### Matching a required maximum zone-centre phonon frequency without LO shift across crystals that contain lead

We sought to identify which of 12 crystals that contain lead has a maximum zone-centre phonon frequency without LO shift of 528 cm⁻¹, to within 30 cm⁻¹, by calculating the maximum zone-centre phonon frequency without LO shift of one candidate at a time with PBE in VASP 6.6.1. For reference, the previously calculated bulk modulus of each candidate is given in the table.

| candidate | structure | bulk modulus (GPa) |
|---|---|---|
| PtPb | NiAs type | 90 |
| Li2PbAsN | P4/mmm | 60 |
| Pb3TeSeS | P3m1 | 45 |
| FePb2H6 | Fm-3m | 53 |
| HfTiPb2O6 | Fm-3m | 169 |
| V2Pb2O7 | Fd-3m | 153 |
| Si3Pb2C5 | C2 | 156 |
| BaPbO2 | P4/mmm | 77 |
| Pb2TeSe | P4/mmm | 42 |
| CsPbBr3 | cubic perovskite | 19 |
| Hg2PbP2 | P-4m2 | 56 |
| Ti2SnPbO6 | R-3 | 90 |

Earlier data for crystals that contain lead suggest that the bulk modulus and the maximum zone-centre phonon frequency without LO shift vary together: where the bulk modulus is higher, the maximum zone-centre phonon frequency without LO shift is mostly higher as well. The choice of candidates followed this pattern. Ti2SnPbO6 was calculated first, with a maximum zone-centre phonon frequency without LO shift of 631 cm⁻¹. Since the value was too high, Li2PbAsN was calculated next, its bulk modulus of 60 GPa being lower. The result was 512 cm⁻¹. This crystal thus satisfies the target of 528 cm⁻¹ and concludes the search.